# Which of the crystals that contain cadmium has the wanted volume per atom?

We have 14 crystals that contain cadmium and want one with a volume per atom of 21.81 Å³, within 0.90 Å³. The volume per atom is calculated for one candidate at a time, with LDA using SIESTA 5.4.2.

The table below gives the known mean atomic mass of each candidate.

```
candidate  structure  mean atomic mass (u)
MgZn6CdO8         Cm                    41
Ga2CdTe4         I-4                   109
ZnCdHgS3        P3m1                    79
SrCdSbF       P4/nmm                    85
CdHgSeS         Ima2                   106
CdAgN          P-6m2                    78
CdSe        P6_3/mmc                    96
CdPbTe2           Cm                   144
Mg2ZnCdO4       R-3m                    36
HgCdTe2       Pmc2_1                   142
CdHg4Te5        Imm2                   155
CdPbSeS       P6_3mc                   108
BeCd2Se3        P3m1                    78
Cd4As2S         P3m1                    90
```

Among crystals that contain cadmium, earlier results show a general pattern: where the mean atomic mass is higher, the volume per atom is mostly larger as well. This helps guide the search.

The first candidate is Ga2CdTe4, with a volume per atom of 30.57 Å³.

Too high. CdAgN, with a lower mean atomic mass of 78 u, comes next. It yields 17.28 Å³.

A linear estimate from the two most recent results suggests a mean atomic mass of roughly 89 u. The closest candidate left is Cd4As2S, at 90 u, which yields 27.56 Å³.

Joining the last two results with a straight line points to a mean atomic mass near 83 u. The closest remaining candidate is SrCdSbF, at 85 u, which yields 21.60 Å³.

So the answer is SrCdSbF, with a value of 21.60 Å³. The search needed four runs.